The question here is which thickness of a hydrogen-capped film with (001) faces brings the electron affinity of SiGe (C2/c) to 3.427 eV, within 0.030 eV. I ran HSE06@PBE in GPAW to find it. The crystal structures were relaxed beforehand with PBEsol, not with the method used here. The available runs cover 5.6, 8.3, 11.1 and 13.9 Å and nothing in between.

Starting at 5.6 Å, I obtain 2.880 eV. My first run used a setting at one end of the available range, and the value came out too low. That left only the settings on one side. I ran 8.3 Å next, and it gave 3.241 eV. Since the last step fell short, I continue to 11.1 Å and get 3.409 eV. This result meets the target within the tolerance, and three runs were enough.